We looked for a crystal among 11 crystals of space group C2/m whose Young's modulus is 156.6 GPa, with a tolerance of 10.0 GPa. Each candidate was calculated in turn with PET-OMAD-S in UPET 0.3.1.

Here are the mean nearest-neighbour distances of all the candidates, as found in earlier calculations.

| candidate | mean nearest-neighbour distance (Å) |
|---|---|
| Sc4InN5 | 2.21 |
| Zr2Ti2SiGe | 2.64 |
| TaNbAl6 | 2.70 |
| Ge4TeSe2S | 2.76 |
| Ti4V3N7 | 2.04 |
| Hf3Ti2WN6 | 2.16 |
| Pb6Te3Se2S | 3.05 |
| Sr2ZrHfN4 | 2.34 |
| Zn4TeSe2S | 2.55 |
| Ti6C5 | 2.07 |
| AlGa2Cu3O6 | 1.87 |

Previous results for crystals of space group C2/m suggest that the mean nearest-neighbour distance and the Young's modulus tend to move in opposite directions: a larger mean nearest-neighbour distance mostly means a lower Young's modulus. We let this guide our choice.

We started with Sr2ZrHfN4, which gives 282.8 GPa. The value is above the target, so we picked Ge4TeSe2S, which has a larger mean nearest-neighbour distance (2.76 Å). Its result is 84.3 GPa. A straight line through the last two results puts the target at a mean nearest-neighbour distance of about 2.61 Å. Of the candidates left, Zr2Ti2SiGe comes nearest (2.64 Å), and it gives 164.2 GPa. This matches 156.6 GPa within the tolerance, so the search is over.